The target is a volume per atom of 10.625 Å³ for Hf2TiNbN4 (Pmn2_1), with a tolerance of 0.030 Å³. Runs with PET-OMAD-S in UPET 0.3.1 are made at different values of the biaxial strain in the (001) plane until it is met. No settings other than -2, -1, 0, +1 and +2 % can be run.

A first run at +2 % gives 10.928 Å³. Because stretching a crystal usually gives it more volume, the search can respond to a value that is too high in a definite way. It continues with 0 %. That run gives 10.642 Å³. This lies within the tolerance of the target, and the search ends.